This section searches 10 crystals that contain bismuth for a shear modulus of 35 GPa, with a tolerance of 2 GPa. We compute the shear modulus of one candidate after another with PBEsol in the unnamed code.

For each candidate, the volume per atom is already known from previous calculations. The table collects these values.

| candidate | volume per atom (Å³) |
|---|---|
| GaIn3BiAs3 (Amm2) | 29.1 |
| Ti3Nb3Bi2 (R32) | 18.3 |
| Ca6BiSbN2 (Fm-3m) | 22.4 |
| LiMgBi (P4/nmm) | 22.7 |
| Nb6BiSb (Pm-3) | 18.3 |
| SrBiSbO6 (P312) | 15.2 |
| GaBiTeO6 (P312) | 12.9 |
| LaPtBi (half-Heusler) | 27.0 |
| CaCuBi (P6_3mc) | 22.9 |
| Bi2SeO6 (Ccce) | 13.8 |

The choice of the next candidate follows a trend seen in earlier results for crystals that contain bismuth: a larger volume per atom mostly comes with a lower shear modulus. For Nb6BiSb, our first candidate, the calculation yields 80 GPa. We are above the target and move to GaIn3BiAs3, whose volume per atom of 29.1 Å³ is larger. This gives 21 GPa. Drawing a straight line through the two latest results, we expect the target at a volume per atom of roughly 26.5 Å³. LaPtBi, with 27.0 Å³, lies nearest among the rest. It yields 36 GPa. This crystal matches the target 35 GPa and ends the search after three runs.